Which of the crystals of space group Pmm2 has the wanted net spin moment per atom

Which of 11 crystals of space group Pmm2 has a net spin moment per atom of 1.32 μB, within 0.04 μB? The net spin moment per atom is calculated for one candidate at a time, with PBEsol in GPAW.

Known densities of states near the Fermi level from earlier calculations, listed by candidate:

```
candidate,DOS within 0.2 eV of the Fermi level (states/eV per atom)
Mn2CoNi4Pt,1.183
CsTiSeO,0.501
Mn2Co3Pt3,1.456
RbTiSeO,0.501
CoNi2Pt,1.328
KTiSeO,0.531
TiSnPbC,0.603
VAuSeO,0.594
Al5Ni2AgRu,0.657
Co3Au3Sn2,1.125
Fe2Ni4PtIr,0.992
```

Among crystals of space group Pmm2, a higher density of states near the Fermi level mostly goes with a larger net spin moment per atom. This is known from earlier results. The search uses it to pick candidates. First: Fe2Ni4PtIr. Result: 1.15 μB. Too low. So the next pick has a higher density of states near the Fermi level. Co3Au3Sn2, with 1.125 states/eV per atom, gives 0.52 μB. Co3Au3Sn2 went the wrong way. So the density of states near the Fermi level alone does not decide the result. The search continues. Since the value is too low, we move to a higher density of states near the Fermi level and calculate Mn2Co3Pt3 (1.456 states/eV per atom), which yields 1.30 μB. This is the crystal the search was for. The search ends.